Which of these 10 crystals that contain silicon comes to a Debye temperature of 297.9 K, within 20.0 K? Each is calculated in turn with PBEsol using the unnamed code.

The table lists the mean nearest-neighbour distance of every candidate, taken from earlier calculations.

```
candidate    structure  mean nearest-neighbour distance (Å)
TaNi2Si2        I4/mmm                                 2.33
Cd2SiSnP4          I-4                                 2.36
Si2Ge3C           P3m1                                 2.19
ZnSiSbAs    I2_12_12_1                                 2.46
ZnSiSb2          I-42d                                 2.59
SiGe2Pb3          P3m1                                 2.71
VSiC2              R3m                                 1.90
Si3Ge2SnN8          Cc                                 1.77
Si3Ge3N8            Cc                                 1.76
Si4SnC5           P3m1                                 1.90
```

Earlier results for crystals that contain silicon show that those with a larger mean nearest-neighbour distance mostly have a lower Debye temperature. This guides the choice among the candidates.

The calculation for Si4SnC5, the first candidate, gives 871.1 K.

This is too high, so a crystal with a larger mean nearest-neighbour distance is next: SiGe2Pb3, with 2.71 Å. It gives 184.0 K.

A straight line through the last two results puts the target at a mean nearest-neighbour distance of about 2.58 Å. Of the remaining candidates, ZnSiSb2 comes nearest, with 2.59 Å, and it gives 274.8 K.

Based on a straight line through the last two values, the target lies at a mean nearest-neighbour distance of approximately 2.56 Å. The closest candidate not yet calculated is ZnSiSbAs, at 2.46 Å, and its result is 310.3 K.

This crystal is therefore the one sought, and the search ends after four runs.